The task is to find the pressure at which ZnNi2Ge (Heusler) has a Fermi velocity of 6.32 ×10⁵ m/s, to within 0.02 ×10⁵ m/s. The calculations use PBE in the unnamed code. The available settings are 0, 1.5, 3 and 6 GPa, and no others can be used for a run.

Our first calculation is at 1.5 GPa. It gives 5.96 ×10⁵ m/s.

We are below the target and need a second point to find the direction. At 3 GPa the result is 6.09 ×10⁵ m/s.

The linear estimate from the two latest results is about 5.7 GPa. The closest setting to that is 6 GPa, which gives 6.32 ×10⁵ m/s.

Since this lies within the tolerance, we stop here.